At which strain along [11-20] under uniaxial stress does the effective electron mass of LiTiSnBiO6 (R3) reach 3.207 mₑ, within 0.070 mₑ? This is answered with PBEsol calculations in the unnamed code. Calculations can be carried out only at the following settings: 0, +0.75, +1.5 and +2.25 %.

Starting at 0 %, the result is 3.526 mₑ. With the first run at the end of the available range and its result too high, all remaining candidates lie on one side. +0.75 % is tried next and gives 3.183 mₑ. This meets the target of 3.207 mₑ within the tolerance, and no further runs are needed after two runs.